The task is to find the biaxial strain in the (10-10) plane at which AlGaSbAs (R3m) has a density of 4.77 g/cm³, within 0.01 g/cm³, using PBEsol calculations in GPAW. The calculations can only be run at a fixed set of settings: -2, -1, 0, +1 and +2 %.

A first calculation is made at +1 %. It returns 4.66 g/cm³. It is well established that stretching a crystal usually lowers its density. Given that the current value is too low, 0 % is the natural next choice, and it yields 4.73 g/cm³. A straight line through the last two runs reaches the target at about -0.6 %. The nearest available setting is -1 %, which gives 4.79 g/cm³. No available setting hits the target. Between the neighbouring settings -1 % and 0 %, the results bracket 4.77 g/cm³ without either being close enough. Of the pair, -1 % comes nearest, at 4.79 g/cm³. Drawing a straight line between the two results suggests the target would be met at about -0.7 %.